# Finding a target band gap among crystals that contain tantalum

Finding which of the 12 crystals that contain tantalum has a band gap of 1.01 eV, within 0.20 eV, meant calculating the candidates one after the other, which I did with PBE0 in VASP. I should add that the structures used here had already been relaxed with PBEsol. I started from the known mean atomic mass of each candidate, listed in the table below.

| candidate | structure | mean atomic mass (u) |
|---|---|---|
| Cs2TaNbO6 | Fm-3m | 63.6 |
| TaAlO4 | I-4m2 | 45.3 |
| YTaO4 | I-4m2 | 55.6 |
| ScTaPb2O6 | Fm-3m | 73.6 |
| TaGaCd2As4 | Pmm2 | 96.9 |
| TaNbO5 | Pmc2_1 | 50.6 |
| TaCu3Te4 | P-43m | 110.2 |
| TaGaCd2Bi4 | Pmm2 | 163.9 |
| Ba2ScTaO6 | P4/mmm | 59.7 |
| DyTaO4 | P2/c | 67.9 |
| Ta2Te2Se9 | Fdd2 | 102.1 |
| Ta2CdO6 | C2/m | 63.4 |

In earlier results for crystals that contain tantalum, the ones with a higher mean atomic mass mostly have a smaller band gap, so I picked candidates with that in mind. The search began with Ba2ScTaO6, at 3.11 eV. To bring the value down, the next candidate needed a higher mean atomic mass, so I took TaGaCd2As4 (96.9 u), which gave 1.13 eV. That matches 1.01 eV, so this crystal is the one the search was after.